Calculations with PBEsol in CP2K 2026.2 were used to find, among 11 films with (100) faces that contain silicon, one whose work function is 4.898 eV, within 0.030 eV. One candidate was calculated at a time.

The table below gives the mean nearest-neighbour distance for each candidate, as obtained in earlier calculations.

<table>
<tr><th>candidate</th><th>crystal structure</th><th>film</th><th>mean nearest-neighbour distance (Å)</th></tr>
<tr><td>NiIrSi2(100)</td><td>Pmn2_1</td><td>6.9 Å</td><td>2.3002</td></tr>
<tr><td>LaTiSi2(100)</td><td>Pmn2_1</td><td>7.5 Å</td><td>2.5939</td></tr>
<tr><td>ZrTiCoSi2(100)</td><td>I-4m2</td><td>7.6 Å</td><td>2.4463</td></tr>
<tr><td>Si2Sn3Sb5(100)</td><td>–</td><td>15 Å, Si at the surface</td><td>2.9401</td></tr>
<tr><td>MoSi2(100)</td><td>–</td><td>8 Å, Mo at the surface</td><td>2.5495</td></tr>
<tr><td>CaPd2SiAs(100)</td><td>–</td><td>9 Å, Si at the surface</td><td>2.5608</td></tr>
<tr><td>W2Mo3Si10(100)</td><td>–</td><td>8 Å, W at the surface</td><td>2.5544</td></tr>
<tr><td>NiPtSi2(100)</td><td>Pmn2_1</td><td>7.0 Å</td><td>2.3121</td></tr>
<tr><td>Pd2SiGe(100)</td><td>Pmn2_1</td><td>7.0 Å</td><td>2.4227</td></tr>
<tr><td>Co2NiSi6(100)</td><td>Immm</td><td>3.8 Å</td><td>2.2952</td></tr>
<tr><td>Ru2SiGe(100)</td><td>Pmn2_1</td><td>8.9 Å</td><td>2.4067</td></tr>
</table>

Among films with (100) faces that contain silicon, earlier results indicate that the work function is mostly smaller where the mean nearest-neighbour distance is larger. This served as a guide in the search.

The first calculation was done for NiIrSi2(100) and gave a work function of 4.995 eV.

The result exceeded the target, and NiPtSi2(100), whose mean nearest-neighbour distance was 2.3121 Å, was chosen for its larger mean nearest-neighbour distance. It gave 4.914 eV.

The tolerance is met, so this is the crystal that was being looked for.